## Substitution energy across gallium-doped crystals: searching for a target value

Out of 10 gallium-doped crystals, the goal is one with a substitution energy of 0.401 eV, within 0.060 eV. Candidates are calculated one after another with PBE in the unnamed code. Here are the changes in volume per atom of the candidates, taken from calculations done before:

```json
[
  {"candidate": "Si7Sn", "crystal structure": "R3", "defect": "Ga-doped, cell of 32 atoms", "change in volume (%)": -1.417},
  {"candidate": "TiCoSi", "crystal structure": "P-62m", "defect": "Ga-doped, cell of 27 atoms", "change in volume (%)": 0.810},
  {"candidate": "NiSi2", "crystal structure": "fluorite", "defect": "Ga-doped, cell of 24 atoms", "change in volume (%)": 0.381},
  {"candidate": "Co4NiSi10", "crystal structure": "R-3m", "defect": "Ga-doped, cell of 45 atoms", "change in volume (%)": 0.571},
  {"candidate": "ScHf3Al12", "crystal structure": "P4mm", "defect": "Ga-doped, cell of 32 atoms", "change in volume (%)": -0.047},
  {"candidate": "Ti3NbSi2Ge2", "crystal structure": "Pm", "defect": "Ga-doped, cell of 32 atoms", "change in volume (%)": 0.264},
  {"candidate": "CdHg2Te3", "crystal structure": "C2", "defect": "Ga-doped, cell of 24 atoms", "change in volume (%)": -1.042},
  {"candidate": "V2Si3C5", "crystal structure": "P3m1", "defect": "Ga-doped, cell of 40 atoms", "change in volume (%)": 0.913},
  {"candidate": "TiTaAl8", "crystal structure": "P2/m", "defect": "Ga-doped, cell of 40 atoms", "change in volume (%)": 0.013},
  {"candidate": "CuPdSi2Ge2", "crystal structure": "R3m", "defect": "Ga-doped, cell of 24 atoms", "change in volume (%)": 0.421}
]
```

Among gallium-doped crystals, a larger change in volume per atom has mostly gone together with a higher substitution energy in earlier results, and we can use that to pick candidates.

For Ga-doped ScHf3Al12, the first one tried, the substitution energy is 0.045 eV. That is too low, so the next candidate should have a larger change in volume per atom: Ga-doped NiSi2, with 0.381 %. It gives -0.133 eV. The result for Ga-doped NiSi2 moved away from the target. The change in volume per atom is a guide here, not the whole story. We are below the target, so I chose Ga-doped V2Si3C5, which has a larger change in volume per atom (0.913 %). The calculation gives 1.575 eV. Drawing a straight line through the last two points, the target sits near a change in volume per atom of 0.547 %. The closest remaining crystal is Ga-doped Co4NiSi10, at 0.571 %, which gives 0.393 eV. So this crystal is the one, found after four runs.